## Screening of crystals of space group Cm for a given minimum direct gap

We looked for a minimum direct gap of 1.02 eV, within 0.10 eV, among 14 crystals of space group Cm. One candidate at a time was calculated with HSE06@PBE in GPAW. All structures were first relaxed with PBEsol, a method other than the one used here. The mean atomic mass of each candidate is already known and is listed below.

| candidate | mean atomic mass (u) |
|---|---|
| SbAsTe2S | 96.79 |
| AlGa2BN4 | 29.16 |
| Si7Ge4Sn | 50.49 |
| Al2GaBAs4 | 54.27 |
| Hf2SiGe3N8 | 51.07 |
| Cd2Sn2SeS3 | 79.67 |
| AlGaInAs3 | 72.72 |
| Al2B3P5 | 24.13 |
| Zn2CdHgS4 | 71.50 |
| Al4GaBN6 | 22.71 |
| Si11Ge | 31.80 |
| Al2GaB2N5 | 21.53 |
| AlGa6SbAs6 | 72.62 |
| Al5BP6 | 27.63 |

The search is guided by a trend seen in earlier results for crystals of space group Cm. In these, a higher mean atomic mass is mostly accompanied by a smaller minimum direct gap.

1. For the first candidate, Zn2CdHgS4, the minimum direct gap came out as 1.88 eV.
2. The value was too high. The next candidate, Cd2Sn2SeS3, has a higher mean atomic mass of 79.67 u, and it gave 1.05 eV.

It is therefore the crystal that was looked for. The search required two runs.